The search determines the pressure at which the density of Ge3Te2Se (C2/m) reaches 6.438 g/cm³ to within 0.020 g/cm³, using PBEsol calculations in GPAW. Values exist only at 0, 1, 2, 3 and 4 GPa, with no intermediate settings.

Run one, at 0 GPa, gives 6.323 g/cm³. The value so far is too low. Since pressure raises the density, the next run uses 1 GPa, which gives 6.425 g/cm³. This meets the target within the tolerance and concludes the search.